Among 11 crystals of three elements, we searched for one with an effective hole mass of 1.439 mₑ to within 0.060 mₑ. Each candidate was calculated in turn with r2SCAN as implemented in VASP 6.6.1.

The table below lists the minimum direct gap of each candidate, taken from earlier calculations.

| candidate | structure | minimum direct gap (eV) |
|---|---|---|
| CaGe6N8 | Imm2 | 3.67 |
| Sc3AlN4 | P2_1/m | 0.66 |
| B2SbP | R3m | 1.69 |
| Sr3AlAs3 | Cmce | 1.31 |
| AlPO4 | I-4 | 6.49 |
| LiInTe2 | R3m | 0.36 |
| GeSnO3 | Amm2 | 3.24 |
| Zr3TiO8 | Pmmm | 2.18 |
| Ca3ZnO4 | P-6m2 | 2.79 |
| Ca2MgS3 | P-3m1 | 3.80 |
| BiPS4 | Cmcm | 1.71 |

The search is guided by a trend seen in earlier results for crystals of three elements. In these, a larger minimum direct gap is mostly accompanied by a larger effective hole mass.

The first candidate was CaGe6N8, with an effective hole mass of 1.513 mₑ.

Since the value was above the target, we chose a crystal with a smaller minimum direct gap. The choice was GeSnO3, at 3.24 eV, which gave 1.481 mₑ.

It is therefore the crystal that was looked for. The search required two runs.